**Tuning the minimum direct gap of Ga2AsP (P-4m2) by biaxial strain in the (001) plane**

At what biaxial strain in the (001) plane is the minimum direct gap of Ga2AsP (P-4m2) equal to 1.28 eV, within 0.02 eV? r2SCAN calculations in GPAW give the answer. Runs are possible only at the following settings: 0, +0.75, +1.5 and +2.25 %.

Starting at 0 % gives 1.55 eV. Starting at the extreme setting left a value that is too high. Every remaining setting lies on one side. The next run uses +0.75 % and gives 1.45 eV. A straight line through the two latest runs points to about +2.02 %. The run at +2.25 %, closest to it, gives 1.21 eV. A linear estimate from the last two runs puts the target near +1.81 %. The closest setting, +1.5 %, gives 1.33 eV. No setting meets the target. +1.5 % and +2.25 % are neighbours, and the target lies between their results, but neither is within the tolerance. The closest is +1.5 %, with 1.33 eV. A straight line between the two results reaches 1.28 eV at about +1.81 %.